This part of the report searches for the share of Si replaced by Ti that gives SiO2 (P3_121) a volume per atom of 20.354 Å³, within 0.300 Å³, based on calculations with PET-OMat-S in UPET. Only the settings 0, 33.3, 66.7 and 100 % were available for the runs.

The search begins at 66.7 %, where the result is 18.064 Å³.

Because the value is too low and the direction is not yet known, the next run was made at 100 %, and it gives 20.232 Å³. This is close enough to the target of 20.354 Å³, so the search ended after two runs.